At which strain along [1-100] under uniaxial stress does the volume per atom of WMo3N4 (P-3m1) reach 9.944 Å³, give or take 0.009 Å³? Calculations with PET-MAD-S 1.6 in UPET 0.3.1 can answer that. Results can be obtained for -2, -1, 0, +1 and +2 % and nothing in between.

A first calculation at +1 % yields 10.031 Å³. With the current value too high, we can use a simple physical fact. Stretching a crystal usually gives it more volume. Following this, the search moves to 0 % and obtains 9.990 Å³. Drawing a straight line through the last two results puts the target near -1.1 %. We take -1 %, the closest setting on offer, and get 9.945 Å³. This meets the target of 9.944 Å³ within the tolerance, so no further runs are needed. In all, the search took three runs.